Target: band gap of TaNO (P2_1/c) equal to 3.113 eV, within 0.010 eV. The strain along [001] under uniaxial stress needed is found from HSE06@PBE calculations in GPAW. Prior to these calculations, all structures had been relaxed with r2SCAN. The available settings are limited to -3.6, -2.4, -1.2 and 0 %.

The search begins at 0 %, which gives 3.308 eV. The first run was made at an end of the available range and gave a value that was too high, so only settings on one side remain. -2.4 % was run next and gave 3.208 eV.

Since the last step fell short, the setting is moved on to -3.6 %, which gives 3.112 eV. This is within the tolerance, and the search ends. The interpolated setting for 3.113 eV is about -3.59 %.